# Selecting one of the crystals of space group R3m by its bulk modulus

One at a time, candidates from 13 crystals of space group R3m are calculated with PET-OMat-S in UPET, until one shows a bulk modulus of 42 GPa within 8 GPa. The candidates and their mean nearest-neighbour distance, as found in earlier calculations, are as follows.

| candidate | mean nearest-neighbour distance (Å) |
|---|---|
| NiAgAsI | 2.59 |
| MgCd4Te4Se | 2.80 |
| GaAlAs2 | 2.48 |
| CoPt2IrSi8 | 2.40 |
| Ta4Nb3C7 | 2.23 |
| LaZnFeO4 | 2.03 |
| ZnBe3SeS3 | 2.17 |
| HfVCN | 2.16 |
| Si5GeSn2 | 2.44 |
| FeCo3Ni | 2.48 |
| Al5Bi2Sb3 | 2.72 |
| GaInSbN | 2.21 |
| In4CdP4Se | 2.58 |

Among crystals of space group R3m, a larger mean nearest-neighbour distance has mostly gone with a lower bulk modulus in earlier results, and the search uses this as a guide.

The first candidate is GaInSbN, with a bulk modulus of 59 GPa. Too high, so Ta4Nb3C7 is tried next, with a larger mean nearest-neighbour distance of 2.23 Å. Its result is 302 GPa. The result for Ta4Nb3C7 moved away from the target, against the rule of thumb, so the mean nearest-neighbour distance is not all that counts. The search continues. Since the value is too high, the search turns to a larger mean nearest-neighbour distance, choosing MgCd4Te4Se (2.80 Å). It gives 36 GPa. With this result the target is met, and the search among the crystals is complete.